For Se5S (P1), the strain along [001] under uniaxial stress is sought at which the transverse strain equals -0.36 % within a tolerance of 0.07 %. The calculations are done with r2SCAN+D3(BJ) in VASP 6.6.1. The settings for which runs can be made are limited to -2, -1, +1 and +2 %. Values between or beyond these cannot be calculated.

The search begins at -2 %, where the result is 0.80 %. The current value is too high. It is known that a crystal that is stretched in one direction usually shrinks across it, so the search continues with -1 %, which yields 0.36 %. Taking the last two runs and assuming a straight line, the target is expected near +0.6 %. The nearest possible setting is +1 %, and it gives -0.32 %. This is within the tolerance, and the search ends here.